## Exercise: choosing from crystals of four elements by elastic constant C13

We searched among 8 crystals of four elements for one with an elastic constant C13 of 159 GPa, within 3 GPa, calculating the elastic constant C13 of one candidate at a time with SevenNet-0 in SevenNet 0.13.0.

Each candidate's volume per atom had been calculated earlier. The values were as follows.

```
candidate           volume per atom (Å³)
Co2Cu4PtRu (P4mm)                   12.4
YSc2Al2N5 (R3m)                     11.0
MnFeCo4Ni2 (P3m1)                   10.7
Sc2InBiN4 (P4/mmm)                  13.3
Ag2HgGeSe4 (I-42m)                  27.7
Sr2ZrSnO6 (P4mm)                    14.4
SrCaPd8Sn4 (I422)                   20.5
NaFe4BiO8 (R3m)                     12.5
```

Earlier data on crystals of four elements showed a larger volume per atom mostly paired with a lower elastic constant C13. The next candidate was chosen with this in mind.

A first run was made for SrCaPd8Sn4, giving 95 GPa. The last value fell short of the target, so YSc2Al2N5, with its smaller volume per atom of 11.0 Å³, was calculated next, giving 141 GPa. Since the value was below the target, the search moved to a smaller volume per atom with MnFeCo4Ni2, at 10.7 Å³, which gave 158 GPa. With the value inside the tolerance around the target of 159 GPa, this crystal was the answer, found after three runs.